Biaxial strain in the (11-20) plane and the band gap of GaN (wurtzite)

At which biaxial strain in the (11-20) plane does the band gap of GaN (wurtzite) come to 2.09 eV, within 0.04 eV? The question is addressed by calculations with G0W0@PBE, carried out in VASP 6.6.1. Structural relaxation preceded the calculations and was carried out with PBE. Calculations are available only at -3, -1.5, 0, +1.5 and +3 %, so the question can be answered only for these settings.

The search begins at 0 %, where the result is 2.75 eV. This is above the target, and a single run does not show in which direction to move, so a second run is made at +1.5 %. It gives 2.43 eV.

The last two runs, joined by a straight line, point to roughly +3.1 %. Since +3 % is the nearest setting available, it is calculated next and gives 2.08 eV. This lies within the tolerance, and the search ends.

Listed in the table that follows are all of the runs discussed above, from first to last.

```
strain (%)  band gap (eV)
0                    2.75
1.5                  2.43
3                    2.08
```